At which biaxial strain in the (11-20) plane does the volume per atom of Cu3Pt2 (R-3m) come to 13.95 Å³, within 0.03 Å³? To answer this, PET-OMat-S calculations are run in UPET at several settings. No run can be made at settings other than -1, 0, +1 and +2 %.

Starting at 0 %, the calculation returns 13.60 Å³.

So far the value is too low. It is known that stretching a crystal usually gives it more volume, and this points to +2 % as the next setting. The run there returns 13.96 Å³. The search is complete after two runs, because this value is within the tolerance.